This work finds, by r2SCAN calculations with the unnamed code, the share of Sc replaced by In for which the lattice parameter a of ScN (rock salt) equals 4.62 Å to within 0.01 Å. Within this study, simulations are restricted to 0, 25, 50, 75 and 100 %.

We start at 25 % and obtain 4.54 Å.

Below target after one run, the search continues at 50 %, with a result of 4.58 Å.

The linear estimate from the last two runs is about 75 %. At 75 %, nearest to it, the result is 4.62 Å.

The result agrees with the target of 4.62 Å within the tolerance, and the search is complete.